Adjusting the biaxial strain in the (11-20) plane to reach a target minimum direct gap in Ga5InN6 (R3)

The task was to determine the biaxial strain in the (11-20) plane that brings the minimum direct gap of Ga5InN6 (R3) to 2.080 eV within 0.020 eV. I used GLLB-SC in GPAW for this. Before these calculations, the structures were relaxed with PBE. As it stands, we can compute results at -0.8, 0, +0.8 and +1.6 % and at no other settings.

The calculation at −0.8 %, the first of the series, gave 2.297 eV. With the extreme setting of the first run giving too high a result, every remaining candidate lay on a single side of it. Of these, 0 % was tried next, and the calculation returned 2.235 eV. A linear estimate from the last two runs places the target at about +2.00 %. I ran the nearest available setting, +1.6 %, and obtained 1.920 eV. A linear estimate based on the last two runs gives about +0.79 %, so I took the nearest available setting, +0.8 %. It gave 2.077 eV. With this result the target is met within the tolerance, after four runs.